PBEsol calculations in SIESTA 5.4.2 are used to identify, among 14 films that contain lanthanum, a crystal whose work function equals 1.73 eV within 0.07 eV. One candidate is calculated at a time. Earlier calculations provide the mean nearest-neighbour distance of every candidate, and these values are collected below.

```
candidate         crystal structure                     film  mean nearest-neighbour distance (Å)
BaSrLa2(11-20)                    –   8 Å, Ba at the surface                               3.6787
Ca2La3(0001)                      –  15 Å, Ca at the surface                               3.6581
La3Ga4Ag2(10-11)                  –   9 Å, Ag at the surface                               2.7339
LaMgPt2(111)                      –   9 Å, Pt at the surface                               2.7673
La3Mg(111)                        –   9 Å, La at the surface                               3.4900
La3YSi4(001)                      –   12 Å, Y at the surface                               2.7630
LaScAg2(110)                      –  10 Å, La at the surface                               2.9040
Ca3La2Cd15(111)                   –  13 Å, La at the surface                               3.1085
La3Ga4Pd2(10-11)                  –   9 Å, Pd at the surface                               2.6847
LaY(0001)                         –   12 Å, Y at the surface                               3.4554
LaS(001)                  rock salt                    5.8 Å                               2.8909
La3ZrSi4(001)                     –  12 Å, Zr at the surface                               2.7522
LaTe(001)                         –  10 Å, La at the surface                               3.1364
La2Au3Pd(110)                     –   8 Å, Pd at the surface                               2.7643
```

Among films that contain lanthanum, a smaller work function has mostly been found together with a larger mean nearest-neighbour distance in earlier work. The selection is guided accordingly.

For La3Ga4Pd2(10-11), chosen as the starting candidate, the work function is found to be 3.17 eV. The result lies above the target, and the next candidate is therefore LaY(0001), whose mean nearest-neighbour distance is larger at 3.4554 Å. A value of 2.59 eV is obtained. A larger mean nearest-neighbour distance is sought next because the value is too high, and BaSrLa2(11-20), with a mean nearest-neighbour distance of 3.6787 Å, gives 1.13 eV. Linear estimation based on the last two results indicates a mean nearest-neighbour distance of roughly 3.5869 Å. The candidate nearest to this, Ca2La3(0001) at 3.6581 Å, results in 1.76 eV. This crystal is therefore the one sought, and the search was ended after four runs.